Mean nearest-neighbour distance of ZnS (wurtzite) as a function of biaxial strain in the (10-10) plane

Calculations with PBEsol in SIESTA were used to determine the biaxial strain in the (10-10) plane at which the mean nearest-neighbour distance of ZnS (wurtzite) reaches 2.3280 Å, within 0.0006 Å. No settings other than -0.75, 0, +0.75 and +1.5 % were considered in the calculations.

A first run is made at +1.5 %. It gives 2.3399 Å.

The next run used +0.75 %, which gave 2.3374 Å. This setting was chosen on the side indicated by physics, since stretching a crystal usually moves its atoms apart and the preceding value was too high.

The direction of the last step was correct, but the step was too small. A run at 0 %, further in the same direction, gives 2.3351 Å.

The last step went the right way but not far enough, so -0.75 %, further on, is taken next. It gives 2.3279 Å.

The deviation from the target is within the tolerance. The search was therefore closed.